This section searches 11 films that contain cadmium for one with a band gap of 3.998 eV to within 0.090 eV, calculating the band gap of each candidate in turn with PBEsol in GPAW. The candidates and their mean nearest-neighbour distance, taken from earlier calculations:

| candidate | crystal structure | film | mean nearest-neighbour distance (Å) |
|---|---|---|---|
| Zr3Cd(111) | – | 8 Å, Cd at the surface | 3.0464 |
| Zn3CdS4(010) | Amm2 | 14.0 Å | 2.2800 |
| SrCdF4(11-20) | R-3m | 7.9 Å | 2.3014 |
| Cd2SbAs(010) | – | 8 Å, Sb at the surface | 2.6237 |
| Cd3TeSeS(11-20) | P3m1 | 6.5 Å | 2.5627 |
| CdSnP2(11-20) | P3m1 | 4.1 Å | 2.4392 |
| CdSe(001) | rock salt | 14.2 Å | 2.7636 |
| ZnCd2Te2Se(010) | Imm2 | 8.8 Å | 2.6119 |
| CdSn2As2(11-20) | R-3m | 6.1 Å | 2.6930 |
| Cd2TeS(11-20) | P3m1 | 4.3 Å | 2.5182 |
| MgCdSeS(11-20) | R3m | 6.2 Å | 2.4481 |

For films that contain cadmium, earlier results indicate that the band gap is mostly smaller when the mean nearest-neighbour distance is larger. This is used to select candidates. Starting with Zr3Cd(111) gives 0.000 eV. The value is below the target. The next candidate, SrCdF4(11-20), has a smaller mean nearest-neighbour distance (2.3014 Å) and gives 4.015 eV. This is within the tolerance of the target, so this crystal is the one sought.